## Films that contain tungsten: which one has the wanted surface energy

Among 10 films that contain tungsten, one with a surface energy of 3.068 J/m² is sought, within 0.070 J/m². The candidates are calculated one by one with PBE in GPAW.

Previously calculated values of the mean nearest-neighbour distance are shown below. Each row is one candidate.

| candidate | crystal structure | film | mean nearest-neighbour distance (Å) |
|---|---|---|---|
| WMoSi3Ge(010) | Amm2 | 4.6 Å | 2.55 |
| NbWMo(001) | Cmcm | 4.6 Å | 2.64 |
| WMo6(001) | C2/m | 15.7 Å | 2.65 |
| W3Si5Ge(010) | Fmm2 | 20.7 Å | 2.58 |
| VWO4(010) | Cmmm | 13.7 Å | 1.95 |
| TiWN2(10-10) | P-3m1 | 7.4 Å | 2.09 |
| WSiN2(11-20) | P3m1 | 7.2 Å | 1.84 |
| TaWSi4(100) | C2/m | 12.0 Å | 2.59 |
| W2MoSi4Ge2(001) | C2 | 20.1 Å | 2.54 |
| W2Mo(010) | Cmmm | 4.8 Å | 2.68 |

For films that contain tungsten, earlier data link mean nearest-neighbour distance and surface energy. A larger mean nearest-neighbour distance mostly comes with a higher surface energy. The search follows this link. First, TiWN2(10-10) is calculated. It gives 2.080 J/m². This is too low. So a crystal with a larger mean nearest-neighbour distance is next: W2MoSi4Ge2(001), with 2.54 Å. It gives 1.438 J/m². W2MoSi4Ge2(001) did not follow the tendency. Its result is further from the target. The mean nearest-neighbour distance is not the whole story, and the search goes on. To bring the value up, the next pick had a larger mean nearest-neighbour distance. It was W2Mo(010), whose mean nearest-neighbour distance was 2.68 Å, and the result was 3.802 J/m². The last two results, joined by a straight line, suggest a mean nearest-neighbour distance of about 2.64 Å. NbWMo(001) is nearest among those left, at 2.64 Å. It gives 2.713 J/m². The last result is too low. A larger mean nearest-neighbour distance should help, so WMo6(001) (2.65 Å) is calculated. It gives 3.092 J/m². This crystal is the one that was searched for.